**Dependence of the mean nearest-neighbour distance of Si4C (R3m) on biaxial strain in the (0001) plane**

For Si4C (R3m), the aim is a mean nearest-neighbour distance of 2.099 Å within 0.001 Å, reached by varying the biaxial strain in the (0001) plane. The runs use Tersoff in LAMMPS. Calculations are available only at the settings -0.5, 0, +0.5 and +1 %.

At 0 %, the initial run gives 2.096 Å.

Physical reasoning fixes the next step. The present value is too low, and stretching a crystal usually moves its atoms apart, so the search continues with +0.5 %, giving 2.099 Å.

The target of 2.099 Å is thereby met within the tolerance, and the search ends after two runs.